### Finding a crystal with a given formation energy among crystals with the cubic perovskite structure

Here it is shown how one of 10 crystals with the cubic perovskite structure can be found with a formation energy within 0.08 eV/atom of −1.50 eV/atom. Each calculation is made with LDA in CP2K and covers a single candidate. Earlier calculations have provided the mean nearest-neighbour distance of all candidates. They are collected in the following table.

```
candidate,mean nearest-neighbour distance (Å)
YTiO3,2.06
CsCdF3,2.39
LaCuO3,2.06
LaScO3,2.16
RbCaBr3,2.99
RbPbBr3,3.11
LaTiO3,2.10
RbGeBr3,2.91
RbMgF3,2.17
KAgF3,2.30
```

In earlier results for crystals with the cubic perovskite structure, crystals with a larger mean nearest-neighbour distance mostly showed a higher formation energy. Candidates are therefore picked with this trend in mind. The first candidate is LaTiO3, for which a formation energy of −3.56 eV/atom is obtained. The value is too low. The next candidate is therefore RbPbBr3, whose mean nearest-neighbour distance of 3.11 Å is larger, and −1.48 eV/atom is found for it. This crystal is therefore the one that was looked for, and the search is complete.